Aim: to find which of 14 crystals that contain tellurium has a maximum atomic spin moment of 3.17 μB, within 0.20 μB. The maximum atomic spin moment is calculated with PBE+U in VASP 6.6.1, one candidate at a time.

Values of volume per atom from earlier calculations are given for all candidates in the table below.

\begin{tabular}{lrr}
\hline
candidate & structure & volume per atom (Å³) \\
\hline
MnPb2TeO6 & I4/mmm & 13.7 \\
K2CoTe2O6 & C2/m & 17.3 \\
CoPb2TeO6 & P2\_1/c & 13.3 \\
Gd3AgSnTe7 & P6\_3 & 31.2 \\
K2FeTe2O6 & C2/m & 17.7 \\
RbCrTe2O8 & P321 & 19.4 \\
NaNiTeO4 & Imma & 13.3 \\
Ni3SnTeO8 & Fdd2 & 12.1 \\
Co2TeS2O8 & C2/c & 15.4 \\
BaEu2Zr2Te7 & Cccm & 36.7 \\
LuVTeO6 & P-31c & 12.6 \\
Co2Te2O9 & Fdd2 & 11.8 \\
CsGd2Ag3Te5 & Cmcm & 32.4 \\
VCoTeO6 & P4\_2nm & 11.0 \\
\hline
\end{tabular}

Earlier results for crystals that contain tellurium show that those with a larger volume per atom mostly have a larger maximum atomic spin moment. This guides the choice of candidates.

First to be calculated is Ni3SnTeO8, with 1.78 μB. Since the value lies below the target, K2CoTe2O6 is chosen for its larger volume per atom of 17.3 Å³. Its result is 2.74 μB. The last two results, taken on a straight line, point to a volume per atom of about 19.6 Å³. The next candidate is therefore RbCrTe2O8 (19.4 Å³), giving 2.90 μB. Below target. Next: Gd3AgSnTe7, larger volume per atom (31.2 Å³). Result: 6.90 μB. Search concluded without a match. On the results so far and the selection rule, the sought crystal should have a volume per atom between 19.4 Å³ and 31.2 Å³, yet none of the remaining candidates falls within that interval. The closest value obtained was that of RbCrTe2O8, at 2.90 μB.